## Which of the crystals of space group I4/mmm has the wanted density

The task is to find, among 12 crystals of space group I4/mmm, one whose density is 6.62 g/cm³ to within 0.30 g/cm³. Each candidate is calculated separately with r2SCAN in VASP 6.6.1. Below, each candidate is listed with its mean atomic mass, which is known beforehand.

\begin{tabular}{lr}
\hline
candidate & mean atomic mass (u) \\
\hline
Hf2Pd & 154 \\
Na2HgS2 & 62 \\
LuMn4Al8 & 47 \\
CeRu2Si2 & 80 \\
WGe2 & 110 \\
Sr2Ti2Bi2OF2 & 83 \\
Hf3Nb2Se10 & 101 \\
TaBe12 & 22 \\
Al3Fe2 & 39 \\
Ca3Ru2O7 & 36 \\
LiCu2P2 & 39 \\
NdZn2Si2 & 66 \\
\hline
\end{tabular}

For crystals of space group I4/mmm, earlier results show that mean atomic mass and density mostly rise together: a higher mean atomic mass usually means a higher density. The choice follows from this.

Our first choice is WGe2, and its density is 12.09 g/cm³.

Too high. A lower mean atomic mass should help, so the next candidate is Al3Fe2, with a mean atomic mass of 39 u. It gives 5.30 g/cm³.

From a straight line through the two latest results, we expect the target near a mean atomic mass of 53 u. The nearest remaining candidate is LuMn4Al8, with 47 u, which gives 5.51 g/cm³.

A linear estimate based on the last two results points to a mean atomic mass of about 89 u. We take Sr2Ti2Bi2OF2, whose mean atomic mass of 83 u is closest among those left, and get 6.74 g/cm³.

This is the crystal we were looking for, so the search ends here.